Question: which of 12 crystals of space group R-3c has a minimum direct gap of 2.28 eV, within 0.20 eV? The minimum direct gap is calculated with HSEsol in VASP, one candidate at a time. Relaxation of the structures was done earlier with PBE, not with the method used here. The mean atomic mass of each candidate is already known:

\begin{tabular}{lr}
\hline
candidate & mean atomic mass (u) \\
\hline
YAlO3 & 33 \\
Ga2S3 & 47 \\
Al2O3 & 20 \\
Cs4PbCl6 & 87 \\
LaAlO3 & 43 \\
Rh2S3 & 60 \\
Ag3BSe3 & 82 \\
MnCO3 & 23 \\
In2S3 & 65 \\
Ag3BO3 & 55 \\
CoCO3 & 24 \\
Al2S3 & 30 \\
\hline
\end{tabular}

The choice is guided by earlier results for crystals of space group R-3c: a higher mean atomic mass has mostly come with a smaller minimum direct gap. First candidate: Al2S3, with a minimum direct gap of 3.61 eV. To come down, the next choice is LaAlO3, whose mean atomic mass of 43 u is higher. It gives 5.53 eV. The result for LaAlO3 moved away from the target, against the rule of thumb, so mean atomic mass is not all that counts. The search goes on. To come down, the next choice is Ag3BSe3, whose mean atomic mass of 82 u is higher. It gives 0.83 eV. The linear estimate from the last two results is a mean atomic mass of about 70 u. The closest remaining candidate is In2S3, at 65 u: 1.33 eV. To go up, the next choice is Ag3BO3, whose mean atomic mass of 55 u is lower. It gives 2.18 eV. This crystal is the one the search was looking for.